### Which of the crystals that contain magnesium has the wanted minimum direct gap

Among 15 crystals that contain magnesium, we look for one with a minimum direct gap of 4.85 eV, within 0.20 eV. Each candidate is calculated in turn with PW91 in GPAW 26.7.0. All structures were taken after a relaxation with PBE.

The mean atomic mass of each candidate is already known and listed below.

| candidate | structure | mean atomic mass (u) |
|---|---|---|
| MgZn2Hg3S6 | P3m1 | 79 |
| MgZn3Se2S2 | P3m1 | 55 |
| Mg2Hg2Te3Se | Pmm2 | 114 |
| Mg3Zn5O8 | Pm | 33 |
| Mg3SeS2 | P3m1 | 36 |
| Mg2Zn3Hg3S8 | P3m1 | 69 |
| Mg2Zn2SeS3 | Amm2 | 44 |
| Mg3PbF8 | Cmmm | 36 |
| MgZn2CdTe4 | Pmm2 | 97 |
| Mg2TeS | Cm | 52 |
| MgHf2O5 | Cmcm | 58 |
| MgSnO3 | R3m | 38 |
| MgCN2 | R-3m | 16 |
| MgZn4CdO6 | P3m1 | 41 |
| MgZnO2 | P3m1 | 30 |

The choice of candidate follows a pattern seen earlier for crystals that contain magnesium. Where the mean atomic mass is higher, the minimum direct gap is mostly smaller. The first candidate is Mg3Zn5O8, with a minimum direct gap of 1.52 eV. The last value is too low. A lower mean atomic mass points to MgCN2, at 16 u, which gives 4.73 eV. That settles the search: this crystal is the one wanted.